# Crystals of space group Fm-3m: search for a given lattice parameter a

To find which of 8 crystals of space group Fm-3m reaches a lattice parameter a of 11.1861 Å within 0.1000 Å, we ran PBE+D3 calculations in SIESTA, one candidate at a time.

The candidates and their already known mean atomic masses were as follows.

| candidate | mean atomic mass (u) |
|---|---|
| SrCaSn2O6 | 46 |
| Cs2GeF6 | 50 |
| Cs2InCuI6 | 121 |
| Cs2LiBiBr6 | 96 |
| Na6CdI8 | 84 |
| Na6CdBr8 | 59 |
| Rb2CaMgF6 | 35 |
| Na6CdCl8 | 36 |

For crystals of space group Fm-3m, earlier results indicated that the lattice parameter a is mostly larger where the mean atomic mass is higher. The choice was guided by this.

We started with Rb2CaMgF6, which gave 8.6144 Å.

The result fell short of the target, so we went to Na6CdI8, whose mean atomic mass of 84 u is higher. It gave 12.7111 Å.

Following a straight line through the last two points, we aimed for a mean atomic mass of about 66 u. The nearest remaining crystal, Na6CdBr8 at 59 u, gave 11.8533 Å.

Joining the last two results by a straight line gave a mean atomic mass of about 40 u. We took Na6CdCl8, the nearest remaining candidate at 36 u, and got 11.2673 Å.

It was within the tolerance, so this crystal was the one sought and the search stopped.